Which biaxial strain in the (0001) plane gives LiO (P6_3/mmc) a volume per atom of 7.78 Å³, within 0.02 Å³? Runs with PBEsol in VASP 6.6.1 settle this. Restrict the search to -1.5, -0.75, 0, +0.75 and +1.5 %, since these are the only settings at which runs can be carried out.

Run 1 at 0 %: 7.99 Å³. So far the result is too high, and stretching a crystal usually gives it more volume. This points to -0.75 %, where we obtain 7.88 Å³.

Linearly, the target would lie at about -1.43 %. The closest setting available is -1.5 %. It gives 7.78 Å³. The result agrees with the target of 7.78 Å³ within the tolerance, so no further runs are needed.